## Share of I replaced by Br as a route to a target lattice parameter a in Zn2PI (P3m1)

The question is at which share of I replaced by Br the lattice parameter a of Zn2PI (P3m1) reaches 4.00 Å, within 0.01 Å. Calculations with r2SCAN in VASP answer it. Calculations are available only at 0, 33.3, 66.7 and 100 %, so the answer must be chosen from these settings.

A first calculation at 100 % yields 3.98 Å. The opening run, at the outermost setting, returned a value that is too low. The remaining candidates all lie on one side of it, so 66.7 % follows, with a result of 4.00 Å. This meets the target of 4.00 Å within the tolerance, and no further runs are needed.